Using PBE in VASP, candidates among 13 crystals that contain sodium are calculated one by one until one has an elastic constant C33 within 7.0 GPa of 314.0 GPa.

Known mean nearest-neighbour distances of the candidates, from earlier calculations, are listed below.

| candidate | structure | mean nearest-neighbour distance (Å) |
|---|---|---|
| NaLiLa2Se4 | P4/mmm | 2.930 |
| Na2LiSn | P6_3/mmc | 3.116 |
| CsNaI2 | P-3m1 | 3.486 |
| NaInSe | P4/mmm | 2.829 |
| NaLaSbI | P4/mmm | 3.242 |
| CsNaF2 | P4/mmm | 2.821 |
| NaCuHg | P-6m2 | 2.851 |
| NaMgSb | P4/nmm | 3.010 |
| NaLaAsI | P4/mmm | 3.083 |
| NaAsSeS | R3m | 2.714 |
| NaInO | P4/mmm | 2.308 |
| NaInS | P4/mmm | 2.710 |
| NaLaTi2O6 | P4/mmm | 2.098 |

Guide for the choice: in earlier results for crystals that contain sodium, the elastic constant C33 is mostly lower where the mean nearest-neighbour distance is larger. For CsNaF2, the first candidate, the calculation gives 52.6 GPa. Too low. Next is NaLaTi2O6, chosen for its smaller mean nearest-neighbour distance of 2.098 Å, and it gives 310.0 GPa. That matches the target of 314.0 GPa, and the search stops after two runs.